### Picking a crystal by minimum optical phonon frequency from crystals that contain platinum

Aim: find which of 11 crystals that contain platinum reaches a minimum optical phonon frequency of 123 cm⁻¹, give or take 4 cm⁻¹. Method LDA, program SIESTA 5.4.2, one crystal at a time.

Earlier calculations give the following bulk modulus for the candidates:

| candidate | structure | bulk modulus (GPa) |
|---|---|---|
| PtSnS4 | P2/m | 54 |
| LiCdPtSn | F-43m | 112 |
| LiAgPtSn | F-43m | 126 |
| NbNiPt | Imm2 | 267 |
| PtSnSe2S2 | P2/m | 47 |
| ZrPtGe | half-Heusler | 172 |
| PtSnTe4 | P-3m1 | 65 |
| HfPtSe3S | Pm | 51 |
| PtSnS4 | C2/m | 49 |
| NiPtTe2 | R3m | 75 |
| PtSnS4 | P-3m1 | 59 |

In earlier results for crystals that contain platinum, bulk moduli and minimum optical phonon frequencies mostly rise together, a higher bulk modulus with a higher minimum optical phonon frequency. That guides which candidate I try.

I begin with PtSnS4 (P2/m) and get 104 cm⁻¹.

The result is too low. Next is PtSnTe4, with a bulk modulus of 65 GPa, which is higher. It gives 39 cm⁻¹.

Against the rule of thumb, PtSnTe4 takes me further from the target. The bulk modulus alone does not decide it, and I go on. Since the value is too low, I pick ZrPtGe, whose bulk modulus is higher at 172 GPa. Result: 184 cm⁻¹.

Taking the last two results as a straight line, the target lies at a bulk modulus near 127 GPa, so I calculate LiAgPtSn (126 GPa) next: 139 cm⁻¹.

A straight line through the last two results puts the target at a bulk modulus of about 110 GPa. Of the candidates left, LiCdPtSn is nearest (112 GPa), and it gives 120 cm⁻¹.

This is the crystal I was looking for, and the search ends after five runs.